This memo describes a search for the biaxial strain in the (001) plane at which NiGe2 (Cmce) has a volume per atom of 15.227 Å³, within 0.040 Å³. Each run is a calculation with r2SCAN in VASP. Runs are possible at -2, -1, 0, +1 and +2 % and at no other setting.

We start at 0 %, which gives 14.821 Å³.

The value so far is too low. Since stretching a crystal usually gives it more volume, the next run moves to +2 %, which gives 15.229 Å³. This is within the tolerance, so the search ends here after two runs.